Task: among 10 crystals that contain boron, find one with a mean nearest-neighbour distance of 2.072 Å (tolerance 0.020 Å). Method: GFN1-xTB, in tblite, one candidate per run.

Known in advance, the mean atomic mass of every candidate:

```
candidate,structure,mean atomic mass (u)
In4BP5,Cm,62.50
AlB5As6,Pm,44.21
B2PN,Pmm2,16.65
AlB6As3N4,Cm,26.62
Al2GaBAs4,Cm,54.27
Al2GaBP4,Pm,32.30
AlB4As4N,R3m,38.39
B2AsP,Cm,31.88
AlIn5B2P8,Pm,54.41
B4SbAs2P,P-42m,43.23
```

Among crystals that contain boron, a higher mean atomic mass has mostly gone with a larger mean nearest-neighbour distance in earlier results. The choice of candidate follows this trend. First, B2AsP. Result: 1.998 Å. Too low. Next candidate, higher in mean atomic mass: AlB4As4N (38.39 u), with 1.939 Å. With AlB4As4N, the result moved away from the target. The rule of thumb fails here, so mean atomic mass is not the only factor. The search continues. Since the last result is too low, the next candidate has a higher mean atomic mass: AlB5As6, at 44.21 u, giving 2.070 Å. The target is 2.072 Å, and this crystal meets it. Total: three runs.